Finding the share of Cl replaced by Br that gives CsMgCl3 (R-3m) the wanted volume per atom

Task: find the share of Cl replaced by Br at which the volume per atom of CsMgCl3 (R-3m) reaches 33.452 Å³, within 0.200 Å³. We answer this with SevenNet-0 calculations in SevenNet. Only the settings 0, 11.1, 55.6, 77.8 and 100 % can be used for the runs.

The first run is at 11.1 %. It gives 29.316 Å³.

This is too low. One run does not show which way to go. So we make a second run at 77.8 %. It gives 33.086 Å³.

The last step went the right way, but not far enough. We go further, to 100 %. This gives 33.848 Å³.

The search ends without a match. The results for 77.8 % and 100 % enclose 33.452 Å³, but both miss the tolerance. We report 77.8 %, which gives 33.086 Å³. A straight line between the two points gives roughly 88 %.